### Search among crystals of space group R3m for a crystal with a given effective hole mass

Calculations with PBE+D3 in SIESTA were run on one candidate at a time to find which of 8 crystals of space group R3m had an effective hole mass of 0.401 mₑ, within 0.010 mₑ. Structural relaxation had been done earlier with PBEsol, and those structures were used as input. Values of minimum direct gap for each candidate, taken from earlier calculations, were as follows.

| candidate | minimum direct gap (eV) |
|---|---|
| GaBSbAs | 0.989 |
| MgZn3HgS5 | 1.208 |
| AlGa4Sb5 | 0.308 |
| Zn5SeS4 | 1.966 |
| Al4GaSb3P2 | 0.325 |
| MgZn4S5 | 2.584 |
| AlInCdO4 | 1.141 |
| Mg2Cd2HgS5 | 1.169 |

In earlier results for crystals of space group R3m, a larger effective hole mass was mostly found where the minimum direct gap was larger. This trend guided the search. GaBSbAs was calculated first and gave 0.159 mₑ. Since the last result fell short of the target, Mg2Cd2HgS5 was tried next, as its minimum direct gap of 1.169 eV was larger. It gave 0.396 mₑ. This crystal met the tolerance, and the search ended with it. In total, two runs were made.